# KBr (rock salt): dependence of the density on share of Br replaced by H

The aim is to find the share of Br replaced by H at which the density of KBr (rock salt) equals 2.44 g/cm³ to within 0.06 g/cm³. Calculations were performed with PBEsol in VASP. Calculations are available only at 0, 25, 50, 75 and 100 %.

A first run was made at 0 %. It gives 2.80 g/cm³. A value that is too high at the very end of the range leaves only the settings on one side to be tried, and the search accordingly moved to 25 %, where the result was 2.46 g/cm³. This meets the target within the tolerance, so the search terminates.